**Finding the share of As replaced by P that gives Ga7Sb3As4 (R3) the wanted formation energy**

The target is a formation energy of -0.255 eV/atom for Ga7Sb3As4 (R3), within 0.001 eV/atom, and the setting to be found is the share of As replaced by P. All runs use PBE in VASP 6.6.1. Only the settings 0, 25, 50, 75 and 100 % can be used for the calculations.

We start at 0 %, which gives -0.248 eV/atom. The starting setting sat at the edge of what is available, and the value it produced is too high. That leaves only settings on one side. Running 50 % next gives -0.255 eV/atom. This is within the tolerance, so the search ends here after two runs.